Screening crystals that contain nickel for a target Debye temperature

Search among 15 crystals that contain nickel for a Debye temperature of 524 K, within 5 K. Method: MEAM in LAMMPS, one candidate per run.

For each candidate, the mean nearest-neighbour distance is already available from earlier calculations. Values are listed below.

```
candidate,structure,mean nearest-neighbour distance (Å)
MnFeNi2,Pmmm,2.5268
Fe2Co4Ni,C2/m,2.4850
NiCu,P4/mmm,2.5199
TiNi,CsCl type,2.5700
Al5CoNi4,P4/mmm,2.4794
NiPd,P-3m1,2.5752
Co2Ni,I4/mmm,2.4944
Co7Ni,Fm-3m,2.4982
Ni3Pt5,Cmm2,2.6160
MnFe2Co2Ni7,Pmmm,2.5033
MnFe4Co6Ni5,Fmmm,2.4981
Co2Ni3,Immm,2.4865
MnFe2Ni9,P4/mmm,2.5078
Ni2Pd,I4/mmm,2.5423
Mn2CoNi5,Pmmm,2.5060
```

Guide for the choice: in earlier results on crystals that contain nickel, those with a larger mean nearest-neighbour distance mostly had a lower Debye temperature.

Ni3Pt5 is calculated first: 277 K. That is too low. Next comes a crystal with a smaller mean nearest-neighbour distance: Al5CoNi4, at 2.4794 Å. It gives 526 K. With a target of 524 K, this crystal meets the criterion, and no further crystals are needed.